# Locating a chosen change in volume per atom among point defects in crystals that contain selenium

Among 12 point defects in crystals that contain selenium, we look for one whose change in volume per atom comes to −1.216 %, allowing 0.200 %. The change in volume per atom is obtained with PBE+D3(BJ) in VASP, candidate by candidate.

Each candidate has a distance to the site's neighbours known from earlier calculations. These values appear in the following table.

| candidate | crystal structure | defect | mean distance to neighbours (Å) |
|---|---|---|---|
| Sb4SeS5 | Cm | Sn-doped, cell of 30 atoms | 2.792 |
| Mo4Te5Se3 | Pm | 25% In | 2.958 |
| Sn2TeSeS2 | P3m1 | 25% Ga, +1% biaxial strain in the (0001) plane | 2.917 |
| TaWSe2S2 | P3m1 | 25% As, −2.4% biaxial strain in the (0001) plane | 2.609 |
| TiSnSeS3 | P3m1 | Ga-doped, cell of 24 atoms | 2.465 |
| MoSe2 | P6_3/mmc | As-doped, cell of 24 atoms | 2.525 |
| W2Se3S | P-3m1 | 25% P | 2.411 |
| ZrHf3Se5S3 | P3m1 | Sc-doped, cell of 36 atoms | 2.629 |
| Pt4TeSe5S2 | Cm | 25% As | 2.536 |
| Pt3TeSe5 | P3m1 | Bi-doped, cell of 36 atoms | 2.759 |
| Se | P3_121 | P-doped, cell of 27 atoms | 2.322 |
| Sc2BiSbTe2Se4 | P1 | S-doped, cell of 30 atoms | 2.667 |

In the search that follows, one guide is the trend seen earlier for point defects in crystals that contain selenium: where the distance to the site's neighbours is larger, the change in volume per atom is mostly larger as well. We begin with Sn-doped Sb4SeS5, which gives −0.492 %. With the last value too high, Bi-doped Pt3TeSe5 is taken next, as its distance to the site's neighbours (2.759 Å) is smaller. The calculation yields 1.506 %. The result for Bi-doped Pt3TeSe5 moved away from the target, against the rule of thumb, so the distance to the site's neighbours is evidently not all that counts. The search therefore continues. Since the value exceeds the target, the search moves to As-doped MoSe2, whose distance to the site's neighbours of 2.525 Å is smaller. Its result is −1.210 %. This crystal is the one sought, and the search ends after three runs.